The density of states near the Fermi level of TaN (WC type) is to be brought to 0.521 states/eV per atom, within 0.009 states/eV per atom, by choosing the thickness of a film with (11-20) faces. Calculations use optB88-vdW in CP2K. All crystal structures had previously been relaxed using r2SCAN. Only the settings 4.4, 5.9, 7.3 and 8.8 Å are available for calculation.

A first calculation at 5.9 Å gives 0.577 states/eV per atom. The result is above the target. A second run at 4.4 Å is needed to find the direction. It gives 1.111 states/eV per atom. This step went the wrong way. At 8.8 Å, on the opposite side, the result is 0.519 states/eV per atom. This run at 8.8 Å gives 0.519 states/eV per atom, which meets the target of 0.521 states/eV per atom. The search took three runs.